r2SCAN calculations in the unnamed code are run on 13 crystals that contain gallium, one at a time, until one shows a minimum direct gap of 1.7 eV within 0.1 eV.

The volume per atom of every candidate is known from earlier calculations and listed below.

```
candidate	structure	volume per atom (Å³)
Zn2GaPN4	I-4	10.595
GaN	wurtzite	11.371
Sc2AlGaN4	I-4	12.583
ZnAlGaO4	R3m	10.273
Ga2AsP	Cm	21.449
Ga4InP5	R3m	21.315
GaP	wurtzite	20.253
GaN	rock salt	9.374
GaIn5N6	P3m1	14.892
ScGaB2O6	R-3	9.278
ScZnGaO4	R3m	11.261
Ga2In2AsP3	R3m	23.613
GaIn5P6	P3m1	24.845
```

The choice follows a trend from earlier results for crystals that contain gallium: where the volume per atom is larger, the minimum direct gap is mostly smaller.

For Ga4InP5, the first candidate, the calculated minimum direct gap is 1.5 eV. To raise the value, the next choice has a smaller volume per atom: GaP, with 20.253 Å³, giving 1.7 eV. That matches the target of 1.7 eV, and the search among the crystals stops here.